Screening crystals that contain carbon by minimum direct gap

This search covers 12 crystals that contain carbon. The target is a minimum direct gap of 1.006 eV, within 0.100 eV. We run r2SCAN+rVV10 in VASP 6.6.1 for one candidate at a time. Before these calculations, the structures were relaxed with a different method, r2SCAN.

For every candidate, the mean atomic mass is known in advance. Here it is.

| candidate | mean atomic mass (u) |
|---|---|
| ZrSi3C4 (P3m1) | 27.94 |
| Ca4CI4 (I4/mmm) | 75.55 |
| MgCd2C3N6 (C2/m) | 30.77 |
| K2CO3 (C2/c) | 23.03 |
| SnCN2 (R-3m) | 39.68 |
| Al2CO (I-42d) | 20.49 |
| SnC (P6_3mc) | 65.36 |
| NaCO2 (P2_1/c) | 16.75 |
| HfSi3C4 (P3m1) | 38.85 |
| TiC (P6_3mc) | 29.94 |
| LiHC2O2 (P-1) | 10.66 |
| KCdCO3F (P-6m2) | 32.93 |

This rule holds for crystals that contain carbon in earlier results: if the mean atomic mass is higher, the minimum direct gap is mostly smaller. It guides the search.

We start with SnCN2. Its minimum direct gap comes out as 1.634 eV.

The result is too high. Next comes a crystal with a higher mean atomic mass. We take SnC (65.36 u) and get 1.019 eV.

This matches the target of 1.006 eV. The search ends here.